We seek, among 11 crystals that contain tin, a crystal with an effective hole mass of 0.742 mₑ to within 0.040 mₑ. Each candidate is calculated in turn with optB88-vdW, using CP2K. It should be said that the structures were not relaxed in these calculations but had been relaxed beforehand with r2SCAN.

Previous calculations have already established the band gap of the candidates, and these values are listed here.

\begin{tabular}{lrr}
\hline
candidate & structure & band gap (eV) \\
\hline
Cs2Sn2Br3Cl3 & Pmm2 & 1.00 \\
GeSnO4 & P-42\_1m & 1.18 \\
HfSnS4 & Imma & 0.37 \\
Si7SnC8 & Cm & 1.83 \\
HfSn3O8 & Cmmm & 1.96 \\
CdSnO2 & P2\_1/m & 0.60 \\
HfSnO4 & P-42\_1m & 2.77 \\
ZrTiSnPbO6 & Imm2 & 1.64 \\
Si4GeSnN8 & Pm & 3.02 \\
LaSn2BiO6 & R-3 & 1.08 \\
SnSiO4 & P-42\_1m & 2.25 \\
\hline
\end{tabular}

Among crystals that contain tin, a larger band gap has mostly gone together with a larger effective hole mass in earlier results. The search makes use of this tendency. The search starts with ZrTiSnPbO6, and the result is 0.604 mₑ. To raise the result, a crystal with a larger band gap is chosen, namely Si7SnC8 at 1.83 eV, and it yields 0.717 mₑ. That agrees with 0.742 mₑ within the tolerance, so this crystal is the one we were looking for.